Matching a wanted transverse speed of sound within a set of crystals of three elements

The target is a transverse speed of sound of 1.8 km/s, within 0.1 km/s. There are 11 crystals of three elements to choose from. Each is calculated in turn with PBE in VASP. The candidates and their known mean atomic masses are listed below.

| candidate | structure | mean atomic mass (u) |
|---|---|---|
| MgGa2O4 | R3m | 33 |
| GaAl3N4 | P-43m | 26 |
| GaInO3 | P6_3/mmc | 47 |
| In2TeSe | P4/mmm | 109 |
| Hf4CN3 | Pm-3m | 96 |
| Mg2AsBr | R3m | 51 |
| Yb4SO3 | Pm-3m | 97 |
| Hf3NbN4 | Pm-3m | 86 |
| Na2CdSi | F-43m | 47 |
| Si2GeO6 | C2 | 25 |
| LiAl5S8 | F-43m | 28 |

Among crystals of three elements, a higher mean atomic mass mostly goes with a lower transverse speed of sound. This follows from earlier results and guides the search. The search begins with Si2GeO6. Its transverse speed of sound is 3.4 km/s. The result is above the target. The next choice is Hf3NbN4, with a higher mean atomic mass of 86 u. It gives 3.5 km/s. This goes against the rule of thumb. Hf3NbN4 moved the result away from the target, so other factors besides the mean atomic mass matter. The search continues. Since the value is too high, we move to a higher mean atomic mass. The candidate is In2TeSe (109 u), which gives 1.8 km/s. The value fits the target within the tolerance. The search ends after three runs.